# Search for a target elastic constant C11 among crystals of space group P3m1

To identify which of 10 crystals of space group P3m1 has an elastic constant C11 of 76.47 GPa within 9.00 GPa, we compute the elastic constant C11 of individual candidates sequentially with PBE in Quantum ESPRESSO 7.5. For each candidate, the mean nearest-neighbour distance has been determined in earlier calculations. These values are collected below.

| candidate | mean nearest-neighbour distance (Å) |
|---|---|
| ZnBeTeSe | 2.358 |
| BeCdSeS | 2.310 |
| AlGaInSb3 | 2.723 |
| HfSiC2 | 1.992 |
| ZnSiN2 | 1.792 |
| TiSiC2 | 1.926 |
| ScInN2 | 2.128 |
| ZnBeS2 | 2.175 |
| ZrSiC2 | 1.999 |
| GaInP2 | 2.437 |

As earlier results for crystals of space group P3m1 show, candidates whose mean nearest-neighbour distance is larger usually have an elastic constant C11 that is lower. The search is steered by this trend.

The first candidate is ZnBeS2, with a calculated elastic constant C11 of 134.49 GPa.

The result being too high, the search proceeds to ZnBeTeSe, whose mean nearest-neighbour distance of 2.358 Å is larger. It returns 102.15 GPa.

The linear estimate based on the preceding two results gives a mean nearest-neighbour distance of roughly 2.503 Å. We therefore calculate GaInP2 (2.437 Å), the closest remaining candidate, and obtain 114.35 GPa.

The result for GaInP2 moved away from the target, contrary to the rule of thumb, indicating that the mean nearest-neighbour distance is not the only factor. The search continues. With the result too high, AlGaInSb3 is selected for its larger mean nearest-neighbour distance (2.723 Å). Its calculated value is 78.75 GPa.

Its result meets the target of 76.47 GPa, so this is the crystal that was looked for.